### Finding the biaxial strain in its plane that gives CrGeTe3 (single layer) a chosen band gap

This section looks for the biaxial strain in its plane at which CrGeTe3 (single layer) has a band gap of 0.62 eV. A deviation of 0.02 eV is allowed. The calculations use rSCAN in VASP 6.6.1. Before these calculations, all structures were relaxed with PBEsol. We were limited to runs at 0, +0.8, +1.6 and +3.2 %.

A first run is made at 0 %. It gives 0.51 eV. The first result, taken at the outermost setting, was under the target. The search can only move one way from there, so +1.6 % followed, giving 0.71 eV. A linear estimate from the last two runs puts the target near +0.88 %. The closest setting I can use is +0.8 %. The result there is 0.61 eV. This result is within the tolerance of the target. The search ends here.